**Locating the biaxial strain in the (001) plane at which ZrNbO4 (P-4m2) reaches a target volume per atom**

Using VASP 6.6.1 with r2SCAN, we locate the biaxial strain in the (001) plane at which ZrNbO4 (P-4m2) reaches a volume per atom of 10.69 Å³ to within 0.02 Å³. The available settings are limited to -1.5, -0.75, 0, +0.75 and +1.5 %.

The search begins at +0.75 %, which gives 11.05 Å³.
So far the result is too high. From physics, stretching a crystal usually gives it more volume. This points to 0 %, and the run gives 10.93 Å³.
A linear estimate from the last two runs places the target near −1.50 %. We run the closest available setting, −1.5 %, and obtain 10.69 Å³.
The search therefore ends after three runs, since the result falls within the tolerance.

The following table collects every run from this section, in the order of execution.

```
strain (%)  volume per atom (Å³)
0.75                       11.05
0                          10.93
−1.5                       10.69
```